At which pressure does the change in volume per atom of TiWO4 (Cmmm) come to -3.0 %, to within 0.1 %? Calculations with optB88-vdW in CP2K are used to answer this. Calculations are available only at the following settings: 2, 4, 6 and 8 GPa.

The initial setting is 2 GPa, and the corresponding result is -0.8 %. At the extreme setting used first, the value was too high. This leaves only the settings on one side to be tried. The run at 6 GPa gives -2.3 %. From the last two runs, a linear estimate puts the target at about 7.9 GPa. Of the settings available, 8 GPa lies closest, and there the result is -3.0 %. This value meets the target of -3.0 % within the tolerance, which concludes the search.